We want to find the biaxial strain in the (0001) plane at which the band gap of Zn2NCl (P3m1) reaches 0.296 eV, within 0.006 eV. We answer this with calculations using rSCAN in Quantum ESPRESSO. The structures used here come from an earlier relaxation with PBE+D3(BJ). The runs are limited to -1, 0, +1 and +2 %.

We start at -1 %. The result is 0.203 eV. The search started at one end of the range, and the result was too low. That leaves only the settings on one side. I chose +1 % for the next run. The result was 0.292 eV. So the target of 0.296 eV is met within the tolerance. It took two runs.